# Screening of crystals that contain oxygen for a given Fermi velocity

Task: find which of 10 crystals that contain oxygen has a Fermi velocity of 2.62 ×10⁵ m/s, within 0.10 ×10⁵ m/s. The Fermi velocity is calculated for one candidate at a time with PBE+U in GPAW. All structures were first relaxed with PBEsol and then used as input. Candidates and their known mean atomic masses:

```
candidate,structure,mean atomic mass (u)
PtSnO2,R-3m,86.45
InCuO2,P3m1,52.59
ZnCuO2,P3m1,40.23
CoO,rock salt,37.47
InCuTeO,Pmm2,80.49
CuBiO2,P4mm,76.13
LiNiSO,R3m,28.42
ZnCoTeO,P3m1,66.98
MnFeSO,R3m,39.71
FeO,rock salt,35.92
```

In earlier results for crystals that contain oxygen, mean atomic masses and Fermi velocities mostly moved in the same direction: a higher mean atomic mass, a higher Fermi velocity. This trend guides the selection here. Run 1: MnFeSO, 2.50 ×10⁵ m/s. Since the result is below target, ZnCuO2 is chosen for its higher mean atomic mass of 40.23 u. It gives 2.58 ×10⁵ m/s. The value agrees with 2.62 ×10⁵ m/s within tolerance, which identifies this crystal as the one being searched for.